Picking one of the point defects in crystals that contain molybdenum by its change in volume per atom

Goal: find which of 8 point defects in crystals that contain molybdenum has a change in volume per atom of 1.8 %, within 0.1 %. We calculate the change in volume per atom one candidate at a time with PBE+D3(BJ) in VASP.

For each candidate, the distance to the site's neighbours is already known from earlier calculations. The table collects these values.

<table>
<tr><th>candidate</th><th>crystal structure</th><th>defect</th><th>mean distance to neighbours (Å)</th></tr>
<tr><td>WMoTeS3</td><td>P3m1</td><td>5.56% Bi</td><td>2.8657</td></tr>
<tr><td>MoS2</td><td>P6_3/mmc</td><td>6.25% As, +2% biaxial strain in the (0001) plane</td><td>2.5323</td></tr>
<tr><td>MoTeS</td><td>P6_3mc</td><td>12.5% N</td><td>2.0029</td></tr>
<tr><td>WMoSe3S</td><td>P3m1</td><td>Ga-doped, cell of 36 atoms</td><td>2.5723</td></tr>
<tr><td>WMoSeS3</td><td>P3m1</td><td>I-doped, cell of 24 atoms</td><td>2.7726</td></tr>
<tr><td>TaMoS4</td><td>P-6m2</td><td>Br-doped, cell of 24 atoms</td><td>2.5967</td></tr>
<tr><td>WMoSe4</td><td>P-6m2</td><td>Nb-doped, −1.2% biaxial strain in the (0001) plane, cell of 24 atoms</td><td>2.5513</td></tr>
<tr><td>WMo3SeS7</td><td>P3m1</td><td>11.1% Re</td><td>2.3861</td></tr>
</table>

Earlier results for point defects in crystals that contain molybdenum show that those with a larger distance to the site's neighbours mostly have a larger change in volume per atom. This guides the choice of candidates.

We start with Ga-doped WMoSe3S and get 1.2 %. The result lies below the target. Next is I-doped WMoSeS3, whose distance to the site's neighbours is larger (2.7726 Å), and it yields 1.8 %. This is the crystal we want, and the search ends.